**Search over pressure for a prescribed volume per atom in YNiSb (half-Heusler)**

Calculations with PBEsol in CP2K 2026.2 were used to find the pressure that brings the volume per atom of YNiSb (half-Heusler) to 20.73 Å³ within 0.03 Å³. Within this data set, the setting takes the values 0, 1, 2 and 3 GPa only.

At 0 GPa, the first calculation yields 20.93 Å³. Because pressure lowers the volume per atom and the present value is too high, setting 2 GPa was taken next. It gave 20.54 Å³. The last two results, connected by a straight line, meet the target at about 1.0 GPa. At 1 GPa, the closest available setting, the result is 20.73 Å³. This is within the tolerance, and the search ends after three runs.

The runs are collected below in the order in which they were made.

| pressure (GPa) | volume per atom (Å³) |
|---|---|
| 0 | 20.93 |
| 2 | 20.54 |
| 1 | 20.73 |